Among 12 lead-doped crystals, one with a substitution energy of 3.3 eV, within 0.2 eV, is sought. Calculations use r2SCAN+rVV10 in the unnamed code, one candidate per run.

For each candidate, the distance to the site's neighbours is available from earlier calculations. The values are as follows.

| candidate | crystal structure | defect | mean distance to neighbours (Å) |
|---|---|---|---|
| Ti2Al2Cu2PtIr | P-4m2 | Pb-doped, cell of 32 atoms | 2.788 |
| SiBi4Te7 | P-3m1 | Pb-doped, cell of 48 atoms | 3.210 |
| Ag6Au7 | R-3m | Pb-doped, cell of 52 atoms | 3.272 |
| SrCuAs | P6_3/mmc | Pb-doped, cell of 24 atoms | 2.772 |
| BaBiO3 | R-3 | Pb-doped, cell of 30 atoms | 2.177 |
| AlAgS2 | P3m1 | Pb-doped, cell of 36 atoms | 2.715 |
| Mg2InAgTe4 | I-42m | Pb-doped, cell of 40 atoms | 2.995 |
| MoP | WC type | Pb-doped, cell of 36 atoms | 2.652 |
| ScGa2InO6 | P-3m1 | Pb-doped, cell of 30 atoms | 2.189 |
| MnAl12 | Im-3 | Pb-doped, cell of 26 atoms | 2.901 |
| GeSb4Te6S | P-3m1 | Pb-doped, cell of 36 atoms | 3.183 |
| As2Te3 | C2/m | Pb-doped, cell of 30 atoms | 3.113 |

For lead-doped crystals, earlier results link a larger distance to the site's neighbours to a lower substitution energy in most cases. This trend guides which candidate comes next.

Starting with Pb-doped GeSb4Te6S, the calculated substitution energy is -0.4 eV. The value is too low. Pb-doped MoP, whose distance to the site's neighbours is smaller at 2.652 Å, gives 6.1 eV. Estimating linearly, the target corresponds to a distance to the site's neighbours of about 2.881 Å. Pb-doped MnAl12, at 2.901 Å, is run next and gives 1.6 eV. From a straight line through the last two points, the target lies at a distance to the site's neighbours of roughly 2.807 Å. Pb-doped Ti2Al2Cu2PtIr, with 2.788 Å, comes closest and gives 2.2 eV. To raise the value, Pb-doped AlAgS2 (distance to the site's neighbours 2.715 Å, so smaller) is tried: 3.3 eV. The target is met within the tolerance, and this crystal ends the search.